Find which of 11 films that contain zinc has a band gap within 0.10 eV of 2.56 eV. Each candidate is calculated in turn, using PBEsol in VASP. The following table lists the mean nearest-neighbour distance for each candidate, taken from earlier calculations.

| candidate | crystal structure | film | mean nearest-neighbour distance (Å) |
|---|---|---|---|
| Mg3ZnS4(11-20) | P-6m2 | 8.4 Å | 2.380 |
| MgZn3CdS5(11-20) | R3m | 3.9 Å | 2.278 |
| YZnPt(110) | I4mm | 7.5 Å | 2.721 |
| Mg2ZnGeO4(110) | – | 8 Å, Ge at the surface | 2.092 |
| ZnCd4Te4Se(11-20) | R3m | 8.9 Å | 2.669 |
| NaZnSb(100) | – | 11 Å, Na at the surface | 2.822 |
| SrZnTe2(110) | – | 9 Å, Zn at the surface | 2.897 |
| MgZn2CdS4(010) | Cm | 7.8 Å | 2.316 |
| LiZn2AgP2(110) | – | 8 Å, Ag at the surface | 2.424 |
| Na2Zn2S3(010) | P2_1/c | 7.1 Å | 2.376 |
| LuZnInNi(110) | F-43m | 6.9 Å | 2.664 |

We are guided by earlier results for films that contain zinc: where the mean nearest-neighbour distance is larger, the band gap is mostly smaller.

We begin with NaZnSb(100), which gives 0.00 eV.

Below target, so the next candidate has a smaller mean nearest-neighbour distance. This is MgZn2CdS4(010), at 2.316 Å, giving 2.52 eV.

That matches the target within the tolerance, and the search is complete after two runs.